For WMoS4 (C2/m), we look for the pressure that brings the mean nearest-neighbour distance to 2.3737 Å, within 0.0008 Å. Each setting is calculated with PET-OMAD-S+D3(BJ), using UPET. Only the following settings can be run: 0, 1.5, 3 and 6 GPa.

Run 1 is at 0 GPa. It gives 2.3819 Å. So far the result is too high. From physics we know that pressure usually brings the atoms closer together. Following that, the next run is at 3 GPa, which gives 2.3731 Å. The result falls within the tolerance. No further runs are needed.